Pressure as a control on the minimum optical phonon frequency of CoSi2 (fluorite)

We sought the pressure at which the minimum optical phonon frequency of CoSi2 (fluorite) reached 386 cm⁻¹ to within 2 cm⁻¹, using LDA calculations in CP2K 2026.2. Only the settings 0, 5, 10 and 15 GPa were accessible to the calculations.

At 0 GPa, the first result was 342 cm⁻¹.

Because the first run, at an extreme setting, already gave a value that was too low, the search could only move in one direction. 10 GPa came next and gave 374 cm⁻¹.

From a straight line through the last two points, the target lay at about 13.8 GPa. The run at 15 GPa, the nearest setting, gave 387 cm⁻¹.

It was within the tolerance, so the search stopped there.